Searching chlorine-doped crystals that contain selenium for a chosen substitution energy

We have 11 chlorine-doped crystals that contain selenium and want one whose substitution energy is -0.61 eV, give or take 0.04 eV. The substitution energy is calculated with SevenNet at the SevenNet-0+D3(BJ) level, one crystal at a time.

Here is the distance to the site's neighbours of each candidate, as found in earlier calculations.

| candidate | crystal structure | defect | mean distance to neighbours (Å) |
|---|---|---|---|
| ZrHf2Se3S3 | P3m1 | Cl-doped, cell of 36 atoms | 2.6292 |
| HfSeS | P3m1 | Cl-doped, cell of 27 atoms | 2.6333 |
| ZrSe2 | CdI2 type | Cl-doped, +0.75% biaxial strain in the (0001) plane, cell of 27 atoms | 2.6900 |
| Cd8Se3S5 | P3m1 | Cl-doped, cell of 48 atoms | 2.7844 |
| WSeS | P3m1 | Cl-doped, cell of 36 atoms | 2.5356 |
| W3MoSe3S5 | P3m1 | Cl-doped, cell of 36 atoms | 2.5203 |
| ZrHf2Se4S2 | Cm | Cl-doped, cell of 27 atoms | 2.6529 |
| Zn2SeS | P3m1 | Cl-doped, cell of 32 atoms | 2.5466 |
| Bi2TeSe | P3m1 | Cl-doped, cell of 36 atoms | 3.2334 |
| Bi2Sb2Te3Se3 | – | Cl-doped, sheet, cell of 20 atoms | 3.1896 |
| Sb4Se3S3 | Pm | Cl-doped, cell of 40 atoms | 2.8364 |

A helpful pattern from earlier results on chlorine-doped crystals that contain selenium is that a larger distance to the site's neighbours usually comes with a lower substitution energy. We follow it when choosing. The first candidate is Cl-doped HfSeS. Its substitution energy comes out as -0.89 eV. That falls short of the target, so we choose a candidate with a smaller distance to the site's neighbours, namely Cl-doped W3MoSe3S5 at 2.5203 Å. The calculation gives 0.00 eV. Using a linear estimate from the last two results, the target should lie at a distance to the site's neighbours of about 2.5977 Å. The nearest candidate left is Cl-doped ZrHf2Se3S3, at 2.6292 Å, which gives -0.42 eV. It is worth pausing to see why we stop here. The guiding rule, together with what we have calculated, tells us that distance to the site's neighbours ought to lie between 2.6292 Å and 2.6333 Å. When we check the remaining candidates, none of them does. The best result we obtained was for Cl-doped ZrHf2Se3S3, at -0.42 eV, after three runs in all.